Among 9 films that contain arsenic, we look for an ionisation energy of 4.89 eV, allowing a tolerance of 0.04 eV. The ionisation energy is computed with PBEsol in the unnamed plane-wave code, one candidate at a time. The band gap of each candidate is known from earlier calculations and is listed in the following table.

| candidate | crystal structure | film | band gap (eV) |
|---|---|---|---|
| Al3SbAsP(010) | Cm | 4.1 Å | 1.763 |
| Ga2BSbAs2(11-20) | P3m1 | 9.7 Å | 0.533 |
| GaInAs2(11-20) | R3m | 10.4 Å | 0.732 |
| KNa2AsO4(100) | I-42m | 11.5 Å | 3.282 |
| Al2Ga3Sb4As(100) | Imm2 | 8.6 Å | 0.486 |
| Al2Ga3As5(11-20) | R3m | 6.0 Å | 0.163 |
| Ga4SbAsP2(11-20) | R3m | 10.0 Å | 0.575 |
| CuSiAsS(11-20) | R3m | 7.5 Å | 0.424 |
| BaCd2As2(10-11) | P-3m1 | 10.4 Å | 0.331 |

Earlier results for films that contain arsenic show that those with a larger band gap mostly have a higher ionisation energy. This tendency guides the choice among the candidates.

The search begins with KNa2AsO4(100). Its ionisation energy is 6.25 eV. The value exceeds the target, so we turn to a smaller band gap and calculate GaInAs2(11-20) (0.732 eV), which yields 4.90 eV. This crystal is therefore the one that was sought, and the search ends after two runs.